The elastic constant C33 of crystals that contain silver: a search for a target value

Among 14 crystals that contain silver, which one has an elastic constant C33 of 55.0 GPa, within 3.0 GPa? To answer this, we calculate the elastic constant C33 with PET-MAD-S 1.6 in UPET, one candidate after another. Each candidate's formation energy is available from earlier calculations. These values appear in the table that follows.

| candidate | structure | formation energy (eV/atom) |
|---|---|---|
| Ag2HgSnSe4 | I-42m | -0.29 |
| TiAl2Ag | P4/mmm | -0.26 |
| Ag2ClF | P4/mmm | -0.87 |
| Li4AgBr5 | R-3m | -1.58 |
| Ag3Pt | I4/mmm | 0.00 |
| Ca3Ag3As2P | P-62m | -0.89 |
| K2AgI3 | P-3m1 | -1.33 |
| Ag2Au2PdSb | P-4m2 | 0.15 |
| Cu2AgAsSe4 | I-42m | -0.17 |
| InAgAu3 | P3m1 | -0.06 |
| Cu2AgPt | I4/mmm | -0.05 |
| Li5AgCl6 | P-3m1 | -1.84 |
| BaAg4SbP | R3m | -0.36 |
| NaAgICl | P4/mmm | -1.17 |

We draw on earlier results for crystals that contain silver. In these, a higher formation energy usually comes with a higher elastic constant C33. The search is guided accordingly.

We begin with Ag2Au2PdSb. The result is 116.2 GPa.

The value is too high. A lower formation energy is called for, so Ag2ClF comes next (-0.87 eV/atom). The result is 109.4 GPa.

Too high. We move to a lower formation energy and select Li4AgBr5, with -1.58 eV/atom. There the value is 56.8 GPa.

The search is complete after three runs. This is the crystal sought.